Search among films that contain titanium for a target density of states near the Fermi level

Objective: a density of states near the Fermi level of 0.403 states/eV per atom ± 0.050 states/eV per atom among 12 films that contain titanium. Method: PBEsol in VASP 6.6.1, one candidate per run.

Starting point: mean nearest-neighbour distance per candidate, from earlier calculations.

```
candidate       crystal structure                     film  mean nearest-neighbour distance (Å)
Ti2CN(11-20)                 R-3m                    6.0 Å                               2.0003
Ti3Ta2(0001)                    –  12 Å, Ta at the surface                               2.8434
CeTiS2(11-20)                R-3m                    3.7 Å                               2.4403
Ti2Mo3(100)                  C2/m                   12.7 Å                               2.5772
TiW4(110)                    C2/m                    8.4 Å                               2.5822
TiSiGe(001)                  P2/c                    8.4 Å                               2.5184
Ti3CN2(010)                  Cmmm                    6.4 Å                               2.0589
Ti2TaW3(11-20)               P3m1                    4.5 Å                               2.5552
HfTiN2(010)                  Pmmn                    8.7 Å                               2.1019
TiMo(010)                    Cmmm                   13.9 Å                               2.6409
Ti2N(001)                I4_1/amd                    4.4 Å                               2.0757
TiRuO4(010)                  Cmmm                    6.6 Å                               1.8698
```

For films that contain titanium, earlier results link a larger mean nearest-neighbour distance to a mostly higher density of states near the Fermi level. The next candidate is chosen on that basis. The first candidate is Ti3CN2(010). Its density of states near the Fermi level comes out as 0.268 states/eV per atom. The value falls short of the target. Next is HfTiN2(010), which has a larger mean nearest-neighbour distance (2.1019 Å). Result: 0.419 states/eV per atom. The value agrees with 0.403 states/eV per atom within tolerance, which identifies this crystal as the one being searched for.